This entry tracks the search for the share of La replaced by Sc that brings the lattice parameter a of LaS (rock salt) to 3.912 Å, within 0.020 Å, using PBEsol calculations in VASP. Runs exist for 0, 33.3, 66.7 and 100 % and for no other settings.

The search begins at 100 %, with a result of 3.641 Å.

At the end of the range, the first run gave a value that is too low. That leaves settings on one side only. Next is 66.7 %, which gives 3.754 Å.

Drawing a straight line through the last two results puts the target near 20 %. The nearest setting we can use is 33.3 %, with a result of 3.913 Å.

That result is within the tolerance, which ends the search.